Which of 13 crystals that contain barium has a mean nearest-neighbour distance of 1.5344 Å, within 0.0200 Å? The mean nearest-neighbour distance is calculated with SevenNet-0 in SevenNet 0.13.0, one candidate at a time. Already available is the mean atomic mass of every candidate, as shown below.

```
candidate	structure	mean atomic mass (u)
BaCaZrHfO6	Pm	54.3
BaZrSnPbO6	P4mm	65.0
BaO	P6_3/mmc	76.7
BaGe2O5	P-1	45.3
Ba2NaRuO6	Fm-3m	49.5
BaFe2S3	Cmcm	57.5
Ba3RuSn2O9	P-3m1	59.6
BaSrTiNbO6	F-43m	46.2
BaSrHfSnO6	P4/nmm	61.8
Ba2CdB6O12	R-3	30.7
Ba2Ti3PbO9	P4/mmm	51.3
BaZr2SnO6	P4/mmm	53.4
BaCaHf2O6	Amm2	63.0
```

Earlier results for crystals that contain barium show that those with a higher mean atomic mass mostly have a larger mean nearest-neighbour distance. This guides the choice of candidates.

First, BaGe2O5 is calculated. Its mean nearest-neighbour distance is 1.9211 Å. Since the value is above the target, the next candidate has a lower mean atomic mass: Ba2CdB6O12 at 30.7 u, giving 1.5441 Å. With this result the crystal in question is found, after two runs.